### Matching a desired minimum direct gap within a set of crystals that contain indium

This section shows how to search a set of 10 crystals that contain indium for a minimum direct gap of 2.94 eV, within 0.10 eV. The minimum direct gap of each candidate is calculated in turn with PBEsol in GPAW 26.7.0. Before we begin, it is helpful to see the formation energy of each candidate. The values in the table come from earlier calculations.

| candidate | formation energy (eV/atom) |
|---|---|
| Li2AlInS4 (I-4) | -1.1192 |
| AlInO3 (P6_3/mmc) | -2.3255 |
| KInS2 (I-42d) | -0.9414 |
| Zn2InAgSe4 (I-42m) | -0.5074 |
| Al2GaInS6 (P-6m2) | -0.5990 |
| ScInO3 (P6_3/mmc) | -2.5642 |
| Al5InN6 (C2/m) | -0.9845 |
| ScInSi2O7 (C2) | -2.7381 |
| InAgS2 (I-42d) | -0.4417 |
| Al2InSb2As (P3m1) | -0.1681 |

It helps to know a trend seen in earlier results for crystals that contain indium: a higher formation energy usually comes with a smaller minimum direct gap. We rely on this trend when picking candidates. A first calculation is made for KInS2. The result is 1.90 eV. The result lies below the target. We therefore turn to Li2AlInS4, which has a lower formation energy of -1.1192 eV/atom, and obtain 2.87 eV. This meets the target: Li2AlInS4 gives 2.87 eV. The search required two runs.